Sought: one of 11 films with (11-20) faces with an ionisation energy of 5.22 eV, within 0.06 eV. Candidates are calculated one at a time with PBEsol in GPAW 26.7.0. Earlier calculations give the band gap for each candidate, as follows.

```json
[
  {"candidate": "GeSnTeSe(11-20)", "crystal structure": "R3m", "film": "6.3 Å", "band gap (eV)": 0.317},
  {"candidate": "ZnCdTeSe(11-20)", "crystal structure": "P3m1", "film": "8.5 Å", "band gap (eV)": 1.572},
  {"candidate": "SrCdF4(11-20)", "crystal structure": "R-3m", "film": "7.9 Å", "band gap (eV)": 4.015},
  {"candidate": "Be2CdHgS4(11-20)", "crystal structure": "P3m1", "film": "5.6 Å", "band gap (eV)": 2.070},
  {"candidate": "Hg3Te2S(11-20)", "crystal structure": "P3m1", "film": "4.5 Å", "band gap (eV)": 1.304},
  {"candidate": "Sn2PbTe2Se(11-20)", "crystal structure": "P3m1", "film": "6.6 Å", "band gap (eV)": 0.333},
  {"candidate": "MgHgSe2(11-20)", "crystal structure": "R3m", "film": "6.4 Å", "band gap (eV)": 1.437},
  {"candidate": "GaAlAs2(11-20)", "crystal structure": "R3m", "film": "4.0 Å", "band gap (eV)": 1.673},
  {"candidate": "ZrCu2WO6(11-20)", "crystal structure": "R-3", "film": "10.4 Å", "band gap (eV)": 0.942},
  {"candidate": "AlGa2As2P(11-20)", "crystal structure": "P3m1", "film": "8.0 Å", "band gap (eV)": 1.048},
  {"candidate": "SrCaO2(11-20)", "crystal structure": "P-6m2", "film": "6.8 Å", "band gap (eV)": 1.089}
]
```

The choice is guided by earlier results for films with (11-20) faces: a larger band gap usually comes with a higher ionisation energy.

1. GaAlAs2(11-20) is calculated first and gives 5.46 eV.
2. This is too high, so the next candidate has a smaller band gap: MgHgSe2(11-20), with 1.437 eV. It gives 5.63 eV.
3. The result for MgHgSe2(11-20) moved away from the target, against the rule of thumb, so band gap is not all that counts. With the result too high, SrCaO2(11-20) is chosen next for its smaller band gap of 1.089 eV. It gives 2.22 eV.
4. Following a linear estimate, the target should lie at a band gap of about 1.395 eV. No remaining crystal is closer to this than Hg3Te2S(11-20), at 1.304 eV. Its result is 5.19 eV.

The result is within the tolerance. This crystal is the one sought, found after four runs.